The task here is to find, among 11 crystals of space group P6_3/mmc, a crystal whose bulk modulus is 269 GPa within 7 GPa. Each candidate is calculated in turn with HSE06 in the unnamed code. For each candidate, the mean nearest-neighbour distance is already known from earlier calculations, and we list it below.

```
candidate  mean nearest-neighbour distance (Å)
YTaN2                                    2.261
Ti2In                                    2.763
Ta2Al3Ni                                 2.574
Ta2Al3Ir                                 2.623
Al3Co                                    2.405
LaZnSi                                   2.718
ZnWN2                                    2.127
Nb2Al3Pt                                 2.614
MgWN2                                    2.121
Al3Rh                                    2.494
LuTaN2                                   2.246
```

To guide the choice, we rely on earlier results for crystals of space group P6_3/mmc: in these, a larger mean nearest-neighbour distance is mostly found together with a lower bulk modulus. Our first calculation is for ZnWN2, and the result is 297 GPa. To bring the value down, the next candidate is LuTaN2, with a larger mean nearest-neighbour distance, namely 2.246 Å. Its result is 279 GPa. The linear estimate from the last two results is a mean nearest-neighbour distance of about 2.312 Å. Among the remaining crystals, YTaN2, with 2.261 Å, is nearest, and its value is 268 GPa. Since the result falls within the tolerance, the search ends with this crystal.